# Setting the lattice parameter b of HfTi2Pb3O9 (Cmmm) through adjustment of the pressure

For HfTi2Pb3O9 (Cmmm), the pressure is sought at which the lattice parameter b equals 16.65 Å within 0.01 Å. The search uses PBEsol as implemented in VASP 6.6.1. Runs may be carried out at 0, 2, 4, 6 and 8 GPa, and at no other settings.

The first run, at 0 GPa, gives 16.89 Å. The value so far is too high. Since pressure usually shortens the lattice parameters, the next setting lies on the side this indicates, and 4 GPa gives 16.76 Å.

Fitting a straight line to the last two results puts the target at roughly 7.4 GPa. The closest setting that can be used is 8 GPa, and it gives 16.65 Å. The target is reached to within tolerance, and the search ends.

All runs discussed in this section are collected in the table below, in chronological order.

```
pressure (GPa)  b (Å)
0               16.89
4               16.76
8               16.65
```